The question is which of 13 crystals that contain calcium has a minimum optical phonon frequency of 174 cm⁻¹, within 5 cm⁻¹. The minimum optical phonon frequency is calculated with PET-OMAD-S in UPET 0.3.1, one candidate at a time. The table below lists the bulk modulus of every candidate, taken from earlier calculations.

```
candidate,structure,bulk modulus (GPa)
CaCd2Sb2,P-3m1,43.7
CaMgSi2O6,R-3,138.9
CaLi3GaTe4,P-43m,33.3
CaCl2,fluorite,42.6
Ca6AsPCl6,P4/mmm,43.4
CaCu5,P6/mmm,98.3
CaGaGeH,P3m1,54.0
Ca5Br8Cl2,P4/n,32.4
CaGe2,R-3m,52.3
Ca2YInTe5,P2_1,35.1
CaZn2As2,P-3m1,62.4
Ca2Mg4Bi3Sb,P3m1,37.3
Ca6SbPCl6,P4/mmm,38.6
```

Among crystals that contain calcium, a higher bulk modulus has mostly come with a higher minimum optical phonon frequency in earlier results, which guides the selection.

The first candidate is Ca5Br8Cl2, with a minimum optical phonon frequency of 36 cm⁻¹.

The result is too low, which points to a higher bulk modulus. The next candidate is therefore CaCu5, with a bulk modulus of 98.3 GPa, and it gives 90 cm⁻¹.

Since the result is too low, CaMgSi2O6 is taken next, with its higher bulk modulus of 138.9 GPa. It gives 174 cm⁻¹.

This crystal matches the target, and the search ends here.